The question was which of 11 crystals that contain rubidium came to a Debye temperature of 182.76 K, within 10.00 K. Candidates were calculated one after the other with PBE in VASP 6.6.1.

The table gives the known mean atomic mass of every candidate.

| candidate | structure | mean atomic mass (u) |
|---|---|---|
| RbKHfCl6 | F-43m | 57.31 |
| CsRbICl | P4mm | 95.18 |
| Cs2Rb3KBr6 | Cmmm | 86.73 |
| RbMnF3 | cubic perovskite | 39.48 |
| RbAlGeO4 | P6_3 | 35.58 |
| CsRb3H2Br2 | I4/mmm | 68.89 |
| RbF | rock salt | 52.23 |
| RbScPBr | R3m | 60.33 |
| Rb4PdPtC4 | C2/m | 69.14 |
| RbKCl2 | P4/mmm | 48.87 |
| Rb2TeBr6 | Fm-3m | 86.44 |

Previous results for crystals that contain rubidium had shown that the Debye temperature was mostly lower where the mean atomic mass was higher. This was used to pick candidates.

Run 1 was on RbKHfCl6. The Debye temperature came to 140.25 K.

Below target, so the search went to RbKCl2, whose mean atomic mass of 48.87 u is lower. Result: 185.43 K.

That matched the target of 182.76 K within the tolerance, and the search among crystals stopped here.